## Finding a crystal with a target volume per atom among crystals of space group P-4m2 that contain nitrogen

We want to find which of 10 crystals of space group P-4m2 that contain nitrogen has a volume per atom of 6.8 Å³, within 0.4 Å³. We calculate the volume per atom for one candidate at a time with PBE in the unnamed code. For every candidate, the mean atomic mass is already known. The table shows these values.

| candidate | mean atomic mass (u) |
|---|---|
| VHg2N2 | 96.0 |
| Ga3InN4 | 47.5 |
| Zn2Si3N3 | 32.1 |
| Ca2Ge3N | 52.0 |
| GaAl3N4 | 25.8 |
| Al3InN4 | 31.5 |
| MgSn2N2 | 57.9 |
| CaZr2N2 | 50.1 |
| B3N | 11.6 |
| Ga4AsN3 | 49.5 |

The choice follows a trend from earlier results. In crystals of space group P-4m2 that contain nitrogen, the volume per atom is mostly larger when the mean atomic mass is higher.

We begin the search with Al3InN4. Its volume per atom comes out as 11.8 Å³. To bring the result down, we look for a crystal with a lower mean atomic mass. B3N, at 11.6 u, gives 6.7 Å³. That is close enough to 6.8 Å³, and the search ends with this crystal.